Search over biaxial strain in the (0001) plane for a prescribed minimum direct gap of ScBO3 (R-3c)

Using VASP with mBJ, we determined which biaxial strain in the (0001) plane brings the minimum direct gap of ScBO3 (R-3c) to 5.145 eV, allowing a deviation of 0.010 eV. The crystal structures had previously been relaxed with PBE. Runs are available at 0, +1.2, +2.4 and +3.6 % and at no other settings.

The initial setting of 0 % results in 5.436 eV.

Since the first run was made at an extreme setting and the value obtained was too high, the remaining settings all lie on one side. Of these, +2.4 % is the next, and it gives 5.254 eV.

A linear estimate based on the last two points places the target near +3.8 %. We therefore ran at +3.6 %, the closest setting available, and obtained 5.149 eV.

With the target of 5.145 eV now matched within the tolerance, the search ends after three runs.